Suppose we need the electron affinity of GaSe (P6_3/mmc) to be 3.46 eV, within 0.01 eV. Calculations with HSE06@PBE in GPAW tell us which number of layers achieves this. These calculations start from structures previously relaxed with PBE+D3(BJ). Calculations are available only at the following settings: 1, 2, 3 and 4 layers.

The first run, at 4 layers, gives 3.74 eV. Starting at the limit of the range, the first run gave too high a value. The remaining settings all lie on one side of it. Of these, 3 layers comes next. Its run gives 3.70 eV. Continuing in the same direction to 2 layers gives 3.63 eV, as the previous step had not gone far enough. The last step went the right way but not far enough, so we go on to 1 layer, which gives 3.46 eV. With that, the target is met within the tolerance, and the search ends.